How the biaxial strain in the (001) plane can bring ZnCu2SiS4 (Pmn2_1) to a wanted mean nearest-neighbour distance

At which biaxial strain in the (001) plane does the mean nearest-neighbour distance of ZnCu2SiS4 (Pmn2_1) come to 2.207 Å, within 0.001 Å? This question is answered here with PET-OMat-S calculations in UPET. Only the settings -3.6, -2.4, -1.2 and 0 % were available for the runs.

At 0 %, the first calculation gives 2.216 Å.

Physics gives a clear hint here: stretching a crystal usually moves its atoms apart. With the value too high, the next setting to try was -2.4 %, and it produced 2.198 Å.

According to a straight line through the last two points, the target lies at about -1.2 %. The nearest setting that can be used is -1.2 %, which gives 2.207 Å.

This is close enough to the target of 2.207 Å, so the search ended after three runs.